# The ionisation energy of HgSe (zinc blende) as a function of thickness of a film with (110) faces

Calculations with PBEsol in VASP 6.6.1 are used to answer one question: at which thickness of a film with (110) faces does HgSe (zinc blende) reach an ionisation energy of 5.29 eV, within 0.01 eV? The available settings are limited to 4.3, 8.7, 13 and 17.4 Å. Other settings cannot be computed.

The search begins at 17.4 Å, and this run gives 5.22 eV. The opening run, at one extreme of the settings, fell short of the target. Because of this, only settings on one side are left. We try 13 Å next and obtain 5.24 eV. The change helped, yet the target is still ahead. The next run, at 4.3 Å, yields 5.32 eV. With the target between the results at 4.3 Å and 13 Å, the obvious next step is 8.7 Å. It yields 5.29 eV. The result lies within the tolerance, so no further runs are needed.